We sought the pressure at which SiSn (wurtzite) had a density of 4.395 g/cm³, within 0.010 g/cm³, and answered the question with LAK in VASP. Calculations could be performed at 0, 1, 2 and 4 GPa, and at these settings alone.

The first run, at 0 GPa, gave 4.290 g/cm³.
Because pressure raises the density, and the value up to this point was too low, 2 GPa was taken as the next setting. It yielded 4.425 g/cm³.
Since the results at 0 GPa and 2 GPa lay on either side of the target, 1 GPa was chosen next, between them. The value there was 4.358 g/cm³.
No setting met the tolerance. The target of 4.395 g/cm³ fell between the results for the adjacent settings 1 GPa and 2 GPa, of which 2 GPa came closer with 4.425 g/cm³. Linear interpolation placed the target at about 1.6 GPa.